The aim was a strain normal to the plane of −2.75 % for KNi2Se2 (I4/mmm), within 0.30 %, by adjusting the biaxial strain in the (001) plane. All runs were PBEsol calculations in the unnamed plane-wave code. I should mention that I'm limited to -2, -1, +1 and +2 %, and runs at any other setting aren't possible.

I started at −1 %, which gave 1.45 %.
Because a crystal that is stretched in a plane usually gets thinner across it, a value that is too high tells you which side of the range to search. I therefore went to +1 % and got −1.45 %.
Going by a straight line through the two most recent runs, the target should lie near +1.9 %. I used the nearest available setting, +2 %, which gave −2.81 %.
That falls within the tolerance, so no further runs were needed.